**Screening films with (010) faces for a target electron affinity**

Problem: which of 11 films with (010) faces has an electron affinity of 3.8 eV, within 0.1 eV? The electron affinity is calculated for one candidate at a time with PBE in CP2K. Before these calculations, all structures were relaxed with a different method, PBEsol.

From earlier calculations we already have the band gap for every candidate:

| candidate | crystal structure | film | band gap (eV) |
|---|---|---|---|
| YSc3InN5(010) | Imm2 | 4.6 Å | 1.06 |
| NaBiS2(010) | Fdd2 | 8.7 Å | 0.89 |
| Si2Ge3Sn(010) | Cm | 4.0 Å, H-capped | 2.02 |
| CaH2(010) | Pnma | 3.5 Å | 3.36 |
| MnCd2S3(010) | Imm2 | 12.1 Å | 0.80 |
| AlGaB2N4(010) | Cm | 5.7 Å | 2.54 |
| CuAgSnSe3(010) | Cm | 4.1 Å | 0.62 |
| SiGe(010) | Cm | 3.9 Å, H-capped | 2.12 |
| La2MgTiO6(010) | P2_1/c | 5.6 Å | 3.31 |
| AlGa3As2P2(010) | Cm | 9.8 Å | 0.86 |
| GaInN2(010) | Pmc2_1 | 11.7 Å | 0.58 |

Here we rely on earlier results for films with (010) faces, in which a larger band gap mostly goes together with a smaller electron affinity.

For CaH2(010), the first candidate, the result is 1.8 eV. Too low, then. Next is NaBiS2(010), whose band gap of 0.89 eV is smaller, and it yields 4.0 eV. A straight line through the last two results puts the target at a band gap of about 1.11 eV. Of the remaining candidates, YSc3InN5(010) (1.06 eV) comes nearest and gives 2.6 eV. Here the search ends without a result. By the rule that guided it and the outcome of the three runs, the wanted band gap lies between 0.89 eV and 1.06 eV. Since none of the untried candidates falls in that interval, there is nothing left to compute. The closest value obtained was 4.0 eV, for NaBiS2(010).